The aim is to find the share of Mo replaced by Nb at which the density of states near the Fermi level of MoS2 (P6_3/mmc) reaches 0.541 states/eV per atom, within 0.020 states/eV per atom. Calculations with optB86b-vdW in VASP are used to answer this. The calculations start from structures previously relaxed with r2SCAN+D3(BJ). Runs can be carried out at 25, 50, 75 and 100 %, and at no other settings.

At 75 %, the initial calculation yields 0.622 states/eV per atom. Too high a value after one run leaves the direction open, so 100 % is tried next and gives 0.708 states/eV per atom. A linear estimate based on the last two results gives about 51 %. At 50 %, the nearest available setting, the value is 0.537 states/eV per atom. The result is close enough to the target value of 0.541 states/eV per atom, so the search ends after three runs.